### A worked search: maximum zone-centre phonon frequency without LO shift across crystals of three elements

In this example we search 13 crystals of three elements for one with a maximum zone-centre phonon frequency without LO shift of 455.6 cm⁻¹, within 20.0 cm⁻¹. Each candidate's maximum zone-centre phonon frequency without LO shift is calculated in turn with PBEsol+D3(BJ) in SIESTA.

Earlier calculations provide the following values of the volume per atom for the candidates.

| candidate | structure | volume per atom (Å³) |
|---|---|---|
| Al5As2P3 | I-4m2 | 21.173 |
| Ca2MgO3 | P-3m1 | 11.916 |
| GaCuSe2 | I-42d | 21.490 |
| GaInP2 | P3m1 | 22.524 |
| Hg2TeS | P6_3mc | 29.016 |
| AlIn5P6 | P3m1 | 24.281 |
| GaInSb2 | P3m1 | 31.004 |
| GaInN2 | P3m1 | 13.371 |
| Hg2SeS | P3m1 | 26.680 |
| GaInAs2 | P3m1 | 25.183 |
| MgSnN2 | P3m1 | 14.087 |
| Al2SbAs | R3m | 25.631 |
| In3Sb2As | I-4m2 | 31.882 |

For crystals of three elements, earlier results suggest that the maximum zone-centre phonon frequency without LO shift is mostly lower where the volume per atom is larger. This is our guide in choosing the next candidate.

The first candidate is MgSnN2. Its maximum zone-centre phonon frequency without LO shift comes out as 659.3 cm⁻¹. That is too high, so we pick a crystal with a larger volume per atom: GaInP2, whose volume per atom is 22.524 Å³. It gives 368.1 cm⁻¹. A straight line through the last two results puts the target at a volume per atom of about 19.989 Å³. Of the crystals left, Al5As2P3 comes nearest, with 21.173 Å³, and it gives 466.5 cm⁻¹. That is close enough to the target of 455.6 cm⁻¹, so the search ends with this crystal.